**The elastic constant C44 of ZrGeO4 (I4_1/a) as a function of pressure, and where it hits the target**

We look for the pressure that brings the elastic constant C44 of ZrGeO4 (I4_1/a) to 85 GPa, within 1 GPa, calculating each setting with PBEsol in VASP 6.6.1. Only the settings 0, 5, 10 and 15 GPa are available, so the search is limited to these values.

We start at 0 GPa and get 75 GPa.
The value from the first run, made at the extreme setting, is too low. With only one direction left, we take 5 GPa next. The result is 81 GPa.
A linear estimate based on the last two runs gives 8.3 GPa. Next is 10 GPa, the closest available setting, with a result of 85 GPa.
That result is close enough to the target of 85 GPa, and we stop after three runs.